Goal for ScZrHg6 (P-6m2): find the share of Hg replaced by Ag that gives a transverse speed of sound of 1.49 km/s, to within 0.03 km/s. Runs are done in MACE at the MACE-MPA-0 level. Calculations are limited to 16.7, 50, 83.3 and 100 %.

First run at 16.7 %: 1.36 km/s. With the first run at the end of the range and the result too low, the search can only go one way. 83.3 % comes next and gives 1.77 km/s. Drawing a straight line through the two latest results points to roughly 38 %. At 50 %, the nearest setting, the value is 1.49 km/s. Target reached, and the search ends after three runs.